The question was which of 11 crystals of space group I4/mmm that contain oxygen had a density of 3.470 g/cm³, within 0.200 g/cm³. It was answered by PBE calculations in the unnamed code, one candidate after another.

The mean atomic mass was available for all candidates before the search and is shown in the following table.

```
candidate	mean atomic mass (u)
La3Ni2O7	54
AlO5	18
HfNb2Si2O2	65
Ag3O	85
Cd3HgO4	75
GaO4	27
Cu3O2	45
Ga4O	59
Cd4SbO	98
Li2O	10
La2Y2O	94
```

Among crystals of space group I4/mmm that contain oxygen, a higher mean atomic mass mostly went with a higher density in earlier results, and the search made use of this.

The search began with La3Ni2O7, whose density came out as 7.147 g/cm³. This was too high, so a crystal with a lower mean atomic mass came next: AlO5, with a mean atomic mass of 18 u. It gave 3.358 g/cm³. This crystal satisfied the target within the tolerance, and no further candidates were checked.